Protocol: the strain along [001] under uniaxial stress needed for a target band gap of ScGaO3 (Pnma)

The question is at which strain along [001] under uniaxial stress the band gap of ScGaO3 (Pnma) reaches 4.073 eV, within 0.009 eV. I answer it with PBE calculations in VASP. My calculations are restricted to the settings -1.5, -0.75, 0, +0.75 and +1.5 %, so I cannot evaluate any value in between.

Run 1 is at 0 %. It gives 4.026 eV. Too low so far. Since a single point does not tell me the direction, I run at -0.75 % as well and obtain 4.070 eV. This is close enough to 4.073 eV, so no further run is needed.